Finding the pressure that gives TaV2BiO10 (Pm) a chosen density

For TaV2BiO10 (Pm), which pressure gives a density of 5.51 g/cm³, within 0.01 g/cm³? We answer this with calculations in VASP, using PBE. The choice of settings is limited to 0, 2, 4 and 6 GPa, and no further values can be calculated.

At 6 GPa, the starting point, the result is 5.77 g/cm³.
The value so far is too high. Since pressure raises the density, the next setting to try is 2 GPa, which gives 5.60 g/cm³.
From the last two runs, a linear estimate places the target near −0.1 GPa. The run at 0 GPa, the nearest available, yields 5.51 g/cm³.
Since this is close enough to 5.51 g/cm³, the search ends at this point.

For reference, the runs are gathered below in the sequence in which they were performed.

| pressure (GPa) | density (g/cm³) |
|---|---|
| 6 | 5.77 |
| 2 | 5.60 |
| 0 | 5.51 |